At which biaxial strain in the (0001) plane does the band gap of Al3GaInAs5 (R3m) come to 0.263 eV, within 0.005 eV? This is answered with calculations in VASP 6.6.1, using PBE. The available settings are limited to -0.75, 0, +0.75 and +1.5 %.

The first setting tried is 0 %. The calculation gives 0.333 eV. This value is too high. One run does not show which way to go. A second run is therefore made at −0.75 %. It gives 0.361 eV. A straight line through the two latest runs suggests about +1.88 %. The run is made at +1.5 %, the closest available setting. It gives 0.261 eV. This value is close enough to 0.263 eV. The search ends after three runs.